Calculations with PBEsol in the unnamed plane-wave code are performed on one candidate at a time to find which of 11 crystals of space group P4_2/mmc that contain oxygen has a mean nearest-neighbour distance of 2.16 Å, within 0.01 Å.

Known values of the mean atomic mass for the candidates are collected in the following table.

| candidate | mean atomic mass (u) |
|---|---|
| LiO | 11 |
| BaSrZrHfO6 | 59 |
| NiO | 37 |
| CuO | 40 |
| AgO | 62 |
| PdO | 61 |
| CoO | 37 |
| PtO | 106 |
| BaSrHfTiO6 | 55 |
| BaSrZrTiO6 | 46 |
| BaSrZrSnO6 | 53 |

For crystals of space group P4_2/mmc that contain oxygen, it is known from earlier results that the mean nearest-neighbour distance is mostly larger where the mean atomic mass is higher. This relation served as a guide in the search. The first crystal examined is BaSrZrSnO6, and its mean nearest-neighbour distance is 2.22 Å. To lower the result, a crystal with a lower mean atomic mass is selected: BaSrZrTiO6 (46 u). Its calculation yields 2.15 Å. The target of 2.16 Å is reached within the tolerance, and the search was completed after two runs with this crystal.